At which biaxial strain in the (0001) plane does the minimum direct gap of ZnBeTeSe (P3m1) reach 1.71 eV, within 0.01 eV? Calculations with r2SCAN+D3(BJ) in GPAW 26.7.0 answer this. Geometries were taken from a prior relaxation with PBE. The available settings are limited to -1.5, -0.75, 0, +0.75 and +1.5 %.

The run at 0 % comes first and gives 1.80 eV.

This is too high, and one run does not show which way to go. A second run at -0.75 % gives 1.83 eV.

By a straight line through the two latest values, the target lies at about +2.25 %. At +1.5 %, the nearest setting, the result is 1.71 eV.

The value is close enough to the target, so no further run is needed. The search took three runs.